At which share of Ag replaced by In does the density of Ag (hcp) reach 9.65 g/cm³, within 0.10 g/cm³? Calculations with HSE03 in the unnamed code answer this. Only the settings 0, 37.5, 50, 87.5 and 100 % are available for a run, and the search stays within them.

The first run, at 0 %, gives 10.05 g/cm³. The search starts at the end of the available range, but the value there is too high. As a result, every remaining candidate lies on one side, and 50 % comes next. It yields 8.89 g/cm³. Since the results at 0 % and 50 % bracket the target, we try 37.5 %, which lies between them, and obtain 9.34 g/cm³. The search ends without a setting that fits. The results for the neighbours 0 % and 37.5 % enclose the target of 9.65 g/cm³, but each misses it by more than the tolerance. The best available choice is 37.5 %, which gives 9.34 g/cm³, while a straight line between the two points reaches 9.65 g/cm³ at about 21 %.

The following table collects all the runs from this section in the order of calculation.

```
share replaced (%)  density (g/cm³)
0                             10.05
50                             8.89
37.5                           9.34
```